The task is to find the strain along [111] under uniaxial stress that brings the mean nearest-neighbour distance of SrSnO3 (cubic perovskite) to 2.2150 Å, within 0.0005 Å. Each run is a calculation with PET-OMat-S+D3(BJ) in UPET 0.3.1. The choice of setting is limited. A run can be made at -2, -1, 0, +1 and +2 % only.

A first calculation at 0 % yields 2.2128 Å. So far the result is too low. It is known that stretching a crystal usually moves its atoms apart. The search therefore moves to +1 %. The value there is 2.2138 Å. On a linear estimate, the target lies at about +2.2 %. The nearest setting we can use is +2 %. There the value is 2.2150 Å. This lies within the tolerance of the target, so the search ends.